We now ask which of 12 crystals that contain zirconium has an effective electron mass of 0.80 mₑ, within 0.02 mₑ. The effective electron mass is calculated with GLLB-SC in GPAW, one candidate at a time. The crystal structures used here had been relaxed beforehand with PBE.

Earlier calculations provide the band gap of every candidate, which we collect here.

```
candidate         structure  band gap (eV)
Zr3Ge3N8                 C2          3.388
Zr2SnN4                Imma          2.808
ZrSi5N8                 I-4          5.336
ZrSiC2                  R3m          2.073
BaZr2PbO6            P4/mmm          5.922
ZrGe3O8                C222          4.318
SrZrO3     cubic perovskite          6.368
Zr3PtS8                R-3m          1.025
BaZrO3     cubic perovskite          6.124
Zr3Si3N8                 Pm          3.774
SrZrO3               I4/mcm          6.693
SrZrO3                   Cm          6.798
```

To choose among the candidates, we use a trend seen in earlier results for crystals that contain zirconium: those with a larger band gap mostly show a larger effective electron mass. We start the search with ZrSiC2 and obtain 0.59 mₑ. We are below the target, and a crystal with a larger band gap comes next: Zr3Si3N8, at 3.774 eV. Its result is 0.75 mₑ. The last two results give a linear estimate. The target should lie at a band gap of about 4.306 eV. Among those left, ZrGe3O8 is closest at 4.318 eV. It yields 0.42 mₑ. Against our rule of thumb, ZrGe3O8 takes us away from the target. Other factors besides the band gap must matter, and we proceed with the search. Since the value is too low, the next candidate should have a larger band gap. We take SrZrO3 (Cm), with 6.798 eV, which gives 1.08 mₑ. A linear estimate gives a band gap of about 5.746 eV. Among the remaining candidates, BaZr2PbO6 comes closest at 5.922 eV. It gives 0.81 mₑ. At 0.81 mₑ, BaZr2PbO6 is close enough to 0.80 mₑ, and the search is complete after five runs.